Using r2SCAN in VASP, we calculate the effective electron mass of 11 crystals that contain silver one by one until a value of 0.27 mₑ, within 0.02 mₑ, is found. The crystal structures used here had been relaxed beforehand with PBE.

Earlier calculations provide the minimum direct gap of every candidate. These values are collected in the following table.

```
candidate,minimum direct gap (eV)
Ag3I2Br (P-3m1),1.5
LiAgSO4 (P6_3),3.3
CuAgCl2 (P3m1),0.6
Li4AgI5 (R-3m),3.4
HfAg2WS6 (R3),0.7
KAgO (I4/mmm),1.9
Ti2AgSbO6 (R3),2.9
Ag2Si2O5 (P2),1.9
AgSbS2 (C2/c),1.7
AlAgO2 (R3m),2.0
NaAgO (I4/mmm),1.7
```

The search is guided by a trend seen in earlier results for crystals that contain silver, namely that those with a larger minimum direct gap mostly also have a larger effective electron mass.

Our first calculation is for Li4AgI5, and the result is 0.66 mₑ. The result lies above the target, and we therefore turn to a crystal with a smaller minimum direct gap: AlAgO2, whose minimum direct gap is 2.0 eV. It gives 0.35 mₑ. We are above the target, so a crystal with a smaller minimum direct gap comes next. For AgSbS2, with 1.7 eV, the value is 0.61 mₑ. For AgSbS2 the value has moved the wrong way, although the minimum direct gap suggested otherwise. This is a reminder that the minimum direct gap is only a rough guide, and the search continues. Since the value is too high, we choose HfAg2WS6, which has a smaller minimum direct gap of 0.7 eV. The calculation yields 0.54 mₑ. This is too high, so the next candidate should have a smaller minimum direct gap. We take CuAgCl2, with a minimum direct gap of 0.6 eV, and obtain 0.27 mₑ. With 0.27 mₑ, CuAgCl2 lies within the tolerance, and the search ends after five runs.